### Volume per atom of Mg2Si (antifluorite) as a function of strain along [110] under uniaxial stress

This entry determines the strain along [110] under uniaxial stress at which the volume per atom of Mg2Si (antifluorite) reaches 20.94 Å³, within 0.01 Å³, using PBEsol calculations in Quantum ESPRESSO. The data cover the settings -2.25, -1.5, -0.75 and 0 % and no others.

The search begins at 0 %, with a result of 21.04 Å³. The value so far is too high. Since stretching a crystal usually gives it more volume, the next setting is -1.5 %, on the side this points to. It gives 20.84 Å³.

Drawing a straight line through the two latest results puts the target near -0.75 %. At -0.75 %, the nearest setting, the result is 20.94 Å³. That result meets the target of 20.94 Å³ within the tolerance, so no further runs are needed.

Listed in order of execution, the runs are as follows.

| strain (%) | volume per atom (Å³) |
|---|---|
| 0 | 21.04 |
| -1.5 | 20.84 |
| -0.75 | 20.94 |